## Tuning the minimum direct gap of BaTiO3 (P4mm) by biaxial strain in the (001) plane

Objective: find the biaxial strain in the (001) plane at which the minimum direct gap of BaTiO3 (P4mm) reaches 3.543 eV within 0.020 eV. Each run is an HSE03 calculation in VASP 6.6.1. Structural relaxation was performed separately, with PBE. Runs are available only at the following settings: -3.6, -2.4, -1.2 and 0 %.

Run 1, at -1.2 %: 3.694 eV.
Result too high. To establish the direction, the next run is at -2.4 %: 3.850 eV.
From a linear estimate the target lies at about 0.0 %. At 0 %, the nearest available setting, the value is 3.539 eV.
The search is terminated: the tolerance is satisfied after three runs.